Here, PBEsol calculations in VASP locate the strain along [010] under uniaxial stress that gives ZnCdSeS (Pmc2_1) a minimum direct gap of 0.936 eV to within 0.007 eV. Runs are possible at -1.2, 0, +1.2 and +2.4 % only.

The search begins at 0 %, which yields 0.951 eV.

The value is too high, and a single run gives no direction, so the next run uses +1.2 %. It yields 0.914 eV. Between the neighbouring settings 0 % and +1.2 % the result passes 0.936 eV, yet neither setting reaches the tolerance. The search reports 0 % as the closest, with 0.951 eV, and estimates from a straight line that the target lies at about +0.5 %.